The question is what strain along [1-100] under uniaxial stress brings the Fermi velocity of Tc (hcp) to 4.78 ×10⁵ m/s, give or take 0.01 ×10⁵ m/s. It is settled by PBE calculations in SIESTA. The choice is restricted to -1.2, 0, +1.2 and +2.4 %.

The search begins at 0 %, which gives 4.88 ×10⁵ m/s. The value is above the target. With only one run the direction is unclear, so -1.2 % is tried next, giving 4.94 ×10⁵ m/s. Drawing a straight line through the last two results puts the target near +2.0 %. At +2.4 %, the nearest available, the value is 4.66 ×10⁵ m/s. A straight line through the two latest points meets the target at roughly +0.9 %. Next is +1.2 %, the nearest available, giving 4.78 ×10⁵ m/s. That meets the target of 4.78 ×10⁵ m/s within the tolerance, so no further runs are needed.

For reference, the runs above in the order they were made.

| strain (%) | mean Fermi velocity (×10⁵ m/s) |
|---|---|
| 0 | 4.88 |
| -1.2 | 4.94 |
| 2.4 | 4.66 |
| 1.2 | 4.78 |